# Locating the strain along [010] under uniaxial stress that yields a desired transverse strain for ZrHfCo4Si4 (Cmmm)

At which strain along [010] under uniaxial stress does the transverse strain of ZrHfCo4Si4 (Cmmm) reach -1.065 %, within 0.100 %? We answer this with MACE-MPA-0 calculations in MACE. Calculations are available only at -3, -1.5, +1.5 and +3 %.

The first run, at -3 %, gives 1.109 %.

The value obtained so far is too high. It is known that a crystal that is stretched in one direction usually shrinks across it, so the search moves to +1.5 % and obtains -0.524 %.

Drawing a straight line through the last two results points to about +3.0 %. The run at +3 %, closest to this, gives -1.024 %.

The search is complete after three runs, since this value matches the target within the tolerance.